Mean nearest-neighbour distance of In2Ge2O7 (C2/m) as a function of pressure

At which pressure does the mean nearest-neighbour distance of In2Ge2O7 (C2/m) reach 1.8104 Å, within 0.0007 Å? r2SCAN calculations in VASP are used to find out. Runs are available only at 0, 1.5, 3 and 6 GPa.

The first run, at 0 GPa, gives 1.8177 Å. The result so far is too high. Since pressure usually brings the atoms closer together, the next run uses 1.5 GPa, which gives 1.8137 Å. A linear estimate from the last two runs puts the target near 2.7 GPa. The closest setting available is 3 GPa, and it yields 1.8100 Å. This meets the target: at 3 GPa, the value is 1.8100 Å, after three runs.